At what pressure does the volume per atom of HgSe (zinc blende) come to 25.5 Å³, give or take 0.1 Å³? This search answers the question with Stillinger-Weber calculations run in LAMMPS 22 Jul 2025. Runs are available at 0, 2, 4 and 6 GPa and at no other settings.

Starting at 0 GPa, we get a result of 28.1 Å³.

The value obtained so far is too high. Since pressure lowers the volume per atom, the next run uses 4 GPa, which gives 26.3 Å³.

The linear estimate from the last two runs is about 5.8 GPa. The nearest setting we can use is 6 GPa, and it gives 25.5 Å³.

The result is close enough to the target of 25.5 Å³, and no further runs are needed.